Among 11 crystals that contain tantalum, we look for a longitudinal speed of sound of 5.99 km/s, within 0.10 km/s, by computing one candidate at a time with MACE-MPA-0 in MACE 0.3.16. The table below lists the mean atomic mass, which we know in advance for all candidates.

| candidate | structure | mean atomic mass (u) |
|---|---|---|
| TaVO4 | Pmn2_1 | 49 |
| Mg4Ta2O9 | P3c1 | 40 |
| TaCo2Ir | P4/mmm | 123 |
| Zr2HfTaN4 | P-6m2 | 75 |
| YTaW4 | F-43m | 168 |
| Ta2Ag | CdI2 type | 157 |
| TiTaNb2C4 | P4/mmm | 58 |
| TiTa3Co8 | P-4m2 | 89 |
| TiTa2Al9 | Fmmm | 54 |
| Sr2TaInO6 | P4/mmm | 57 |
| ZrTaSiC | P4/mmm | 78 |

The choice of candidates follows a trend seen in earlier results for crystals that contain tantalum. In these, a higher mean atomic mass usually comes with a lower longitudinal speed of sound. TiTa3Co8 comes first, with a calculated longitudinal speed of sound of 5.29 km/s. The result lies below the target, which points to TiTaNb2C4 with its lower mean atomic mass of 58 u. It yields 8.29 km/s. A linear estimate from the last two results places the target near a mean atomic mass of 82 u. The nearest remaining candidate, ZrTaSiC with 78 u, yields 5.95 km/s. This crystal fulfils the criterion, which concludes the search.